Choosing the biaxial strain in the (001) plane that gives SrO2 (Cmcm) a target maximum zone-centre phonon frequency without LO shift

Here is a search problem. For SrO2 (Cmcm), at which biaxial strain in the (001) plane does the maximum zone-centre phonon frequency without LO shift come to 888.89 cm⁻¹ within 1.00 cm⁻¹? The runs use r2SCAN+D3(BJ) in the unnamed code. The available settings are limited to -1, 0, +1 and +2 %.

As a starting point we take +1 %, which gives 879.60 cm⁻¹. That is too low. From one run we cannot tell which way to go, so we try −1 % next. It gives 899.59 cm⁻¹. Using a linear estimate through the last two points gives about +0.1 %. The nearest setting is 0 %, and there the value is 889.18 cm⁻¹. This is within the tolerance, so the search ends here.

All of the runs so far are collected in the following table, listed in the order they were made.

| strain (%) | max. phonon at Γ, no LO shift (cm⁻¹) |
|---|---|
| 1 | 879.60 |
| −1 | 899.59 |
| 0 | 889.18 |